Among 9 films with (110) faces that contain silicon, one with a work function of 4.898 eV within 0.020 eV is sought. PBEsol calculations in the unnamed code, one candidate at a time.

Earlier calculations give the mean nearest-neighbour distance of each candidate:

| candidate | crystal structure | film | mean nearest-neighbour distance (Å) |
|---|---|---|---|
| CoSi2(110) | fluorite | 5.6 Å | 2.276 |
| Al6Ni5Ru5Si4(110) | – | 10 Å, Si at the surface | 2.464 |
| Mn5Al3Co10Si2(110) | – | 10 Å, Si at the surface | 2.382 |
| Co3Ru2Si5(110) | P4/mmm | 4.1 Å | 2.358 |
| Ni2Ir7Ru5Si14(110) | – | 15 Å, Ni at the surface | 2.446 |
| TiRu2Si(110) | – | 15 Å, Si at the surface | 2.535 |
| MnFePdSi(110) | F-43m | 4.1 Å | 2.400 |
| LaPt2Si2(110) | P4/nmm | 6.4 Å | 2.555 |
| Mn2FeCuPd2Si2(110) | – | 8 Å, Cu at the surface | 2.467 |

Among films with (110) faces that contain silicon, those with a larger mean nearest-neighbour distance have mostly had a smaller work function in earlier results, which guides the search. Starting with TiRu2Si(110): work function 4.444 eV. Below the target, so a smaller mean nearest-neighbour distance is tried next. MnFePdSi(110), at 2.400 Å, gives 4.606 eV. Since the target is undershot, the next candidate is Co3Ru2Si5(110), whose mean nearest-neighbour distance is smaller at 2.358 Å, and it returns 5.096 eV. The last two results, joined linearly, point to a mean nearest-neighbour distance of about 2.375 Å. Of those left, Mn5Al3Co10Si2(110) is closest (2.382 Å). Result 4.805 eV. After four runs, the search stops without a result. Its rule and the values found so far call for a mean nearest-neighbour distance between 2.358 Å and 2.382 Å, and no candidate left to try lies in that range. The closest value, 4.805 eV, belongs to Mn5Al3Co10Si2(110).